The aim is to find the biaxial strain in the (001) plane at which PdPtW (Imm2) has a volume per atom of 14.145 Å³, within 0.030 Å³. Method: PBEsol in the unnamed code. The available settings are -3.6, -2.4, -1.2 and 0 %, and no others can be run.

The first run, at -2.4 %, gives 14.344 Å³.

So far the result is too high. Because stretching a crystal usually gives it more volume, the search moves to -3.6 %, which gives 14.158 Å³.

That result is close enough to 14.145 Å³. The search stops after two runs.